**Search over share of In replaced by Al for a chosen mean nearest-neighbour distance of ScInN2 (Cm)**

The aim was to find the share of In replaced by Al at which the mean nearest-neighbour distance of ScInN2 (Cm) reached 2.2467 Å, within 0.0090 Å. Calculations with PET-MAD-S 1.6+D3(BJ) in UPET 0.3.1 were used. Runs were possible only at 0, 33.3, 66.7 and 100 %.

At 66.7 %, the first run gave 2.0951 Å. Too low, but one point did not fix the direction. A second run at 0 % gave 2.2492 Å. As this lay within the tolerance, the search stopped here, having used two runs.